For Al2AsP (Cm), the strain along [100] under uniaxial stress is sought at which the volume per atom equals 21.77 Å³ within a tolerance of 0.01 Å³. The volume per atom is calculated with PBEsol using VASP 6.6.1. Calculations are available only at -0.5, 0, +0.5 and +1 %.

Starting at -0.5 %, the calculation gives 21.59 Å³. Stretching a crystal usually gives it more volume, as is known. As the value so far is too low, the search continues with 0 %, which produces 21.65 Å³. A straight line through the last two runs reaches the target at about +1.00 %. The nearest available setting lies at +1 %, where the result is 21.77 Å³. The value is thus close enough to the target of 21.77 Å³, and the search concludes.